The density of GeO2 (rutile) should come to 5.944 g/cm³ (tolerance 0.009 g/cm³). The biaxial strain in the (001) plane is varied, and each setting is calculated with PBE+D3(BJ) in CP2K 2026.2. The available settings are 0, +0.5, +1 and +1.5 %, and no others can be run.

Starting at +0.5 %, the calculation gives 5.921 g/cm³.

Stretching a crystal usually lowers its density. With the value too low, that points to 0 % as the next setting. Result: 5.964 g/cm³. Between 0 % and +0.5 % the result passes 5.944 g/cm³, yet both miss the tolerance. There is no setting in between. Best available: 0 %, giving 5.964 g/cm³. By a straight line between the two, the target would be reached at roughly +0.23 %.